**Finding the biaxial strain in the (001) plane that gives TiNbGa2 (Pmmm) a chosen maximum zone-centre phonon frequency without LO shift**

This entry seeks the biaxial strain in the (001) plane at which TiNbGa2 (Pmmm) has a maximum zone-centre phonon frequency without LO shift of 278.2 cm⁻¹. A deviation of 0.5 cm⁻¹ is accepted. The runs use LDA in GPAW. Each run must use one of the settings -2.25, -1.5, -0.75 and 0 %.

At 0 % the result is 276.9 cm⁻¹.

The opening run used the extreme setting at one end. Its value lay below the target. The remaining candidates all lie on one side of it. Of these, -0.75 % comes next. It yields 278.2 cm⁻¹.

The tolerance is met. The search is complete after two runs.